Finding the biaxial strain in the (001) plane that gives Pb8Se5S3 (Pm) a chosen in-plane stress

Let's find the biaxial strain in the (001) plane at which the in-plane stress of Pb8Se5S3 (Pm) hits 1.722 GPa, within 0.200 GPa. We use Quantum ESPRESSO 7.5 with rev-vdW-DF2 for each run. The list of possible settings is short: -1.6, -0.8, +0.8 and +1.6 %. Nothing outside that list can be run.

We begin at -0.8 %, which gives -1.209 GPa. The value so far is too low. We know that more stretching needs more tensile stress, so the next setting should be on the side this points to. That is +1.6 %, and it gives 1.759 GPa. That is within the tolerance of the target, so the search ends here.